**Selecting from crystals that contain strontium by target Young's modulus**

This brief searches 11 crystals that contain strontium for a Young's modulus of 84 GPa within 7 GPa. Candidates are calculated one by one with r2SCAN in the unnamed plane-wave code. Earlier calculations give the following formation energy for each candidate.

| candidate | structure | formation energy (eV/atom) |
|---|---|---|
| SrZrAg2S4 | Cmm2 | -1.3222 |
| BaSrCa2Sb2O | Imm2 | -1.8268 |
| Sr2Ca2As2O | Imm2 | -1.8847 |
| SrCdSi | P-6m2 | -0.3979 |
| Sr2MgReO6 | Fm-3m | -2.7243 |
| SrNiCl6 | R-3m | -1.3698 |
| Sr2Ca2Bi2O | Imm2 | -1.7056 |
| SrSn2PbO6 | Fm-3m | -1.9991 |
| Sr2Ca2Sb2O | Imm2 | -1.8214 |
| Ba2SrHf3O9 | P4/mmm | -3.6411 |
| Sr2HfNbO6 | P4/mmm | -3.3202 |

In crystals that contain strontium, as earlier results show, a lower Young's modulus mostly accompanies a higher formation energy. The search uses this as a guide.

1. The first candidate is BaSrCa2Sb2O, with a Young's modulus of 61 GPa.
2. Too low, so the search moves to a lower formation energy and takes SrSn2PbO6, with -1.9991 eV/atom. The result is 244 GPa.
3. Above target. Next is Sr2Ca2As2O, whose formation energy is higher, at -1.8847 eV/atom. It returns 88 GPa.

The result is close enough to the target, and the search among crystals stops here.